Tuning the volume per atom of AlCuRu (half-Heusler) by biaxial strain in the (111) plane

Calculations with PET-MAD-S 1.6, run in UPET 0.3.1, were set up to find the biaxial strain in the (111) plane at which the volume per atom of AlCuRu (half-Heusler) reached 14.806 Å³, give or take 0.010 Å³. Only a fixed set of settings was available for the simulations: -3, -1.5, 0, +1.5 and +3 %.

The first run, at 0 %, gave 14.837 Å³. The value so far was too high. Since stretching a crystal usually gives it more volume, the next run used −3 %, which gave 14.742 Å³.

A linear estimate from the last two runs put the target near −1.0 %, so the run was made at −1.5 %, the closest setting available. It gave 14.800 Å³. That was close enough to 14.806 Å³, and the search ended after three runs.

The table that follows records all the runs in the order they took place.

| strain (%) | volume per atom (Å³) |
|---|---|
| 0 | 14.837 |
| −3 | 14.742 |
| −1.5 | 14.800 |